Search over pressure for a target volume per atom of ZrHfO4 (P-4m2)

This section records a search for the pressure at which the volume per atom of ZrHfO4 (P-4m2) equals 11.186 Å³ to within 0.030 Å³. All runs used PET-OMat-S in UPET 0.3.1. The answer has to come from runs at 0, 3, 6, 9 and 12 GPa, as I cannot run at any other setting.

At 0 GPa, the first run gives 11.400 Å³. So far the value is too high. Since pressure lowers the volume per atom, I moved to 6 GPa, which gives 11.029 Å³. A straight line through the last two runs reaches the target at about 3.5 GPa. The nearest setting available is 3 GPa, which gives 11.206 Å³. I accepted this value, since it lies within the tolerance, and made no further runs.